The question addressed here was at which biaxial strain in its plane the minimum direct gap of Mo3Se2S4 (single layer) would equal 1.579 eV to within 0.010 eV. It was answered with r2SCAN calculations in the unnamed code. The grid of settings comprised -1, -0.5, 0, +0.5 and +1 % only.

A first calculation was made at +0.5 % and gave 1.623 eV. The result exceeded the target. With only one point available, the direction of change was unknown, and a further run at -0.5 % gave 1.736 eV. From the last two points, a linear estimate put the target at roughly +0.89 %. The closest setting, +1 %, was used next and gave 1.572 eV. This agreed with the target of 1.579 eV within the tolerance, and no more runs were needed after three runs.